# Locating the strain along [001] under uniaxial stress at which GaIn3Se4 (I-42m) attains a given mean nearest-neighbour distance

The aim of this series is to determine at which strain along [001] under uniaxial stress the mean nearest-neighbour distance of GaIn3Se4 (I-42m) reaches 2.702 Å, within 0.001 Å. Calculations with PBEsol in SIESTA 5.4.2 are used to answer this. It should be noted that results can be obtained only at -1.5, -0.75, 0, +0.75 and +1.5 %.

The initial run was made at 0 % and produced 2.694 Å. Because stretching a crystal usually moves its atoms apart, a value that is too low indicates which side of the range to pursue. The run at +1.5 % was chosen on that basis and yields 2.705 Å. A linear estimate from the last two results places the target at about +1.09 %. The run was made at +0.75 %, the closest setting available, and yielded 2.702 Å. The result is within the tolerance, so no further runs are required.